**Biaxial strain in the (001) plane required for a target minimum direct gap in Sr3Ti2SnO9 (P4/mmm)**

The question is which biaxial strain in the (001) plane brings the minimum direct gap of Sr3Ti2SnO9 (P4/mmm) to 2.12 eV, with a tolerance of 0.01 eV. It is answered with PBE calculations in VASP. Only the following settings can be computed: 0, +1.5, +3 and +4.5 %.

Starting at 0 %, the result is 2.23 eV. The first run used the setting at one end of the range. Its value was too high. Only settings on one side are left, so +3 % is next. It gives 2.12 eV. This is within the tolerance, and the search ends here.